This part records a search among 11 crystals of space group P3m1 that contain nitrogen for a transverse speed of sound of 4.3 km/s, within 0.1 km/s. Each candidate was calculated on its own with r2SCAN in the unnamed code. Here are the candidates with their volume per atom, as found in earlier calculations:

\begin{tabular}{lr}
\hline
candidate & volume per atom (Å³) \\
\hline
ZrTiVN3 & 10.047 \\
Hf2TiC2N & 11.494 \\
ZrZnN2 & 12.279 \\
HfMoN & 13.688 \\
Al2GaN3 & 10.732 \\
TiMoN & 12.146 \\
Ti2NbCN2 & 10.114 \\
Al5GaAs3N3 & 15.936 \\
Nb2WCN2 & 10.750 \\
HfRuN & 13.399 \\
Hf2NbC2N & 11.843 \\
\hline
\end{tabular}

In my earlier results for crystals of space group P3m1 that contain nitrogen, those with a larger volume per atom mostly have a lower transverse speed of sound. I used this to guide the choice, but only within crystals of space group P3m1 that contain nitrogen.

1. First I calculated ZrZnN2 and got 3.8 km/s.
2. The value lies below the target, so I went on to Hf2TiC2N, whose volume per atom is smaller (11.494 Å³). It gave 4.3 km/s.

This crystal is the one I was looking for, so the search ends here.